Searching crystals that contain lithium for a target volume per atom

The volume per atom of 12 crystals that contain lithium is not yet known. One with 47.854 Å³, within 0.700 Å³, is wanted. They are calculated one at a time with PET-OMAD-S in UPET. For all candidates the mean atomic mass is known in advance.

\begin{tabular}{lr}
\hline
candidate & mean atomic mass (u) \\
\hline
Li2InSb (P4/mmm) & 62.6 \\
LiAs (P4/mmm) & 40.9 \\
RbLiSe (P4/nmm) & 57.1 \\
Li2TaVO6 (R3) & 34.2 \\
NaLiGa2Se4 (C222\_1) & 60.7 \\
Li2MgSb (P4/mmm) & 40.0 \\
LiAlSi (P4/nmm) & 20.7 \\
Li2Mg3As2Te (P4/mmm) & 45.5 \\
CaLi (CsCl type) & 23.5 \\
Ba3Li (Fm-3m) & 104.7 \\
BaLiBi (P6\_3/mmc) & 117.8 \\
LiAg (R-3m) & 57.4 \\
\hline
\end{tabular}

Earlier results on crystals that contain lithium give a trend. Where the mean atomic mass is higher, the volume per atom is mostly larger. The choice of candidate follows it. First comes LiAlSi, with a volume per atom of 17.378 Å³. This is below the target. A candidate with a higher mean atomic mass is needed, and Ba3Li (104.7 u) is chosen. It gives 47.603 Å³. This is the crystal that was sought. The search ends.